The target here is an electron affinity of 3.72 eV for SiO2 (P3_221), accepted within 0.01 eV. Runs at different values of the thickness of a film with (0001) faces are calculated with r2SCAN0+D4 in the unnamed code until one meets it. The crystal structures used here were relaxed beforehand with PBEsol. Only the settings 5.4, 9.1, 12.7 and 16.3 Å can be computed.

A first run is made at 16.3 Å. It gives 3.58 eV. Because the first run was made at an extreme setting and came out too low, every remaining choice lies on one side of it. The workflow therefore moves to 9.1 Å, and this run returns 3.66 eV. Since the result moved toward the target but fell short, the next setting is 5.4 Å, further in the same direction. It gives 3.71 eV. With this result inside the tolerance, the workflow stops, having used three runs in total.